## Screening films that contain carbon for a target minimum direct gap

Among 9 films that contain carbon, one with a minimum direct gap of 2.57 eV, within 0.09 eV, was sought. Candidates were calculated one after another with r2SCAN, using GPAW.

Values of mean nearest-neighbour distance from earlier calculations were available for all candidates and are given below.

| candidate | crystal structure | film | mean nearest-neighbour distance (Å) |
|---|---|---|---|
| HfC(0001) | P6_3/mmc | 4.6 Å | 2.1556 |
| Ge5C(11-20) | P3m1 | 3.8 Å | 2.1513 |
| MgC2(001) | I4/mmm | 14.1 Å | 1.5670 |
| Rb2CO3(10-11) | P6_3/mcm | 6.1 Å | 1.7702 |
| SiGe2C(11-20) | P3m1 | 3.5 Å | 1.9755 |
| Si3C(11-20) | P3m1 | 6.7 Å | 1.9702 |
| SrC2(110) | I4/mmm | 8.7 Å | 1.7622 |
| LiC(100) | Immm | 9.1 Å | 1.7168 |
| CaC2(001) | I4/mmm | 15.8 Å | 1.6900 |

The search was guided by a trend seen earlier for films that contain carbon: where the mean nearest-neighbour distance was larger, the minimum direct gap was mostly smaller. First, Ge5C(11-20) was taken, giving a minimum direct gap of 0.86 eV. Too low. The search moved to a smaller mean nearest-neighbour distance and chose SrC2(110), at 1.7622 Å, which gave 2.58 eV. This crystal matched the target of 2.57 eV, and the search was ended after two runs.